We search for the thickness of a film with (001) faces that brings the mean nearest-neighbour distance of Ag2Pd (Immm) to 2.7854 Å within 0.0020 Å, using EAM in LAMMPS 22 Jul 2025. Runs are available at 4.3, 8.6, 13 and 17.3 Å and at no other setting.

We start at 17.3 Å and obtain 2.8010 Å. With the first run at an end setting already too high, the search continues in the one direction left open. It tries 13 Å and obtains 2.7956 Å. The step helps but not enough. A run further on, at 8.6 Å, returns 2.7847 Å. The result lies within the tolerance, which ends the search after three runs.